**Dependence of the band gap of ZnS (P6_3mc) on thickness of a film with (11-20) faces**

For ZnS (P6_3mc), the thickness of a film with (11-20) faces is varied until the band gap lies within 0.02 eV of 3.68 eV. The band gap at each setting is calculated with HSE06@PBE in GPAW. All calculations used structures relaxed beforehand with PBE. Runs are available only at 3.8, 5.8, 7.7 and 9.6 Å.

A first calculation at 3.8 Å yields 4.12 eV.

A run at one limit of the range gave a value that is too high. The search can only move inward from there. Next comes 7.7 Å, with a result of 3.69 eV. The result matches the target of 3.68 eV within the tolerance, so the search stops after two runs.